Search among crystals of space group R3 for a target volume per atom

This section records a search among 13 crystals of space group R3 for one with a volume per atom of 24.7 Å³, within 0.5 Å³. Each candidate was calculated in turn with MACE-MPA-0 in MACE.

Below, each candidate is listed with its known mean atomic mass.

| candidate | mean atomic mass (u) |
|---|---|
| GaIn3O6 | 51 |
| Sc2GaInSe6 | 75 |
| Zr3Ge3N8 | 43 |
| SiGe7 | 67 |
| Y2GaInO6 | 46 |
| TiAg2WS6 | 64 |
| Al2Ga5BiO12 | 40 |
| ScTiAl2O6 | 24 |
| ZnCdSi2O6 | 33 |
| ZnCuGe2O6 | 37 |
| MgHgSi2S6 | 47 |
| Li4TaV2BiO12 | 36 |
| Zn6TeSeS4 | 61 |

For crystals of space group R3, earlier results indicate that a higher mean atomic mass mostly goes with a larger volume per atom, and I chose the candidates with this in mind.

A first run for ZnCdSi2O6 gives 10.7 Å³.

Too low, so I looked for a higher mean atomic mass and took Sc2GaInSe6 (75 u). The result is 24.4 Å³.

This crystal is the one I was looking for.